## The minimum direct gap of crystals of space group P6_3/mmc: locating a chosen value

Which of 8 crystals of space group P6_3/mmc has a minimum direct gap of 1.46 eV, within 0.05 eV? The minimum direct gap is calculated with optB86b-vdW in VASP for one candidate at a time. Structural relaxation preceded these calculations and was done with r2SCAN. Each candidate's mean atomic mass is known beforehand and appears in the table below.

| candidate | mean atomic mass (u) |
|---|---|
| PbTe | 167.4 |
| NaLiO2 | 15.5 |
| NaLiS2 | 23.5 |
| GeTe | 100.1 |
| NaLiSe2 | 47.0 |
| AlInCd2O5 | 49.6 |
| SnTe | 123.2 |
| Zn2AlInO5 | 39.2 |

The choice is guided by earlier results for crystals of space group P6_3/mmc: in these, a higher mean atomic mass mostly comes with a smaller minimum direct gap.

The search starts with NaLiO2, which gives 2.32 eV.

Next, because the value is too high, comes GeTe, whose mean atomic mass of 100.1 u is higher. Its result is 0.32 eV.

Taking a straight line through the last two results, a mean atomic mass of about 51.9 u should meet the target. This makes AlInCd2O5, at 49.6 u, the next choice, and it gives 0.55 eV.

With the result below the target, NaLiS2 is chosen for its lower mean atomic mass of 23.5 u. It gives 1.43 eV.

Since this is within the tolerance of the target value, this crystal is the one that was looked for, found after four runs.